We look for a crystal with an ionisation energy of 6.570 eV, give or take 0.090 eV, among 11 films that contain oxygen. The calculations use PBE in Quantum ESPRESSO and are done for one candidate at a time.

Before the search, we gather the mean nearest-neighbour distance of each candidate from earlier calculations into a table.

```
candidate        crystal structure                     film  mean nearest-neighbour distance (Å)
AlInO3(010)                     Cc                    9.2 Å                               1.8113
In2O3(0001)                      –  10 Å, In at the surface                               2.0974
Al2O3(11-20)                   R3m                    7.6 Å                               1.8062
AlGaO3(0001)                   R-3                   13.4 Å                               1.8769
MgZnCdO3(11-20)               P3m1                    4.7 Å                               1.9452
SrSb2O6(11-20)               P-31m                    8.1 Å                               2.0180
CaO(110)                 rock salt                    6.8 Å                               2.2431
SiO2(001)                 P4_12_12                    5.3 Å                               1.5762
MgZnO2(100)                 Pmn2_1                    6.6 Å                               1.9252
TaAlO4(010)                   Pbcn                   11.4 Å                               1.8464
HfGeO4(100)                   Cmmm                    9.8 Å                               1.9223
```

For films that contain oxygen, earlier results suggest that the ionisation energy tends to be lower when the mean nearest-neighbour distance is larger. We let this guide the search. Our first choice is SiO2(001), which gives 7.928 eV. This is too high, so we turn to a crystal with a larger mean nearest-neighbour distance: AlInO3(010), with 1.8113 Å. It gives 6.561 eV. This crystal meets the requirement, and we stop here after two runs.